Using r2SCAN in Quantum ESPRESSO 7.5, we search for the pressure at which the minimum direct gap of LaAlO3 (R-3c) equals 4.567 eV to within 0.008 eV. The starting point for these calculations was a set of structures already relaxed with PBEsol. In answering this, we are restricted to the settings at which a run can be made, namely 0, 3, 6 and 12 GPa.

At 0 GPa, the first calculation gives a value of 4.602 eV.

The first run was made at one end of the range of settings, and its value came out too high. Only settings on one side of it are left to try, so we turn next to 3 GPa, which gives 4.562 eV. Since this is within the tolerance of the target, the search ends at this point.